Finding the strain along [001] under uniaxial stress that gives Nb2AsP (Cm) a target density

We want the density of Nb2AsP (Cm) to come to 7.09 g/cm³, give or take 0.01 g/cm³, and we look for the strain along [001] under uniaxial stress that does this. Each run is a SevenNet-0 calculation in SevenNet. We can only run the calculation at the following settings: -1.5, 0, +1.5 and +3 %.

The starting run at +3 % comes out at 6.99 g/cm³.

The value so far is too low. Since stretching a crystal usually lowers its density, the next run uses 0 %, which gives 7.05 g/cm³.

A linear estimate from the last two runs puts the target near -2.0 %. We run at -1.5 %, the closest available setting, and get 7.08 g/cm³.

Since this lies within the tolerance, we stop here.

The table below lists every run described above, in the order in which it was made.

| strain (%) | density (g/cm³) |
|---|---|
| 3 | 6.99 |
| 0 | 7.05 |
| -1.5 | 7.08 |